**The biaxial strain in the (001) plane needed for a given density of SiGeSn2O8 (Pmmm)**

This section finds the biaxial strain in the (001) plane at which the density of SiGeSn2O8 (Pmmm) comes to 6.19 g/cm³, within 0.01 g/cm³, using calculations with PBEsol in Quantum ESPRESSO. Calculations are available only at -1, -0.5, 0, +0.5 and +1 %.

A first run at 0 % yields 6.14 g/cm³. So far the value is too low. It is known that stretching a crystal usually lowers its density, and this points to -1 % as the next setting. The calculation there gives 6.24 g/cm³.

The last two runs, joined by a straight line, point to about -0.50 %. The nearest setting on offer is -0.5 %. It gives 6.19 g/cm³. That is close enough to the target of 6.19 g/cm³, and the search stops here.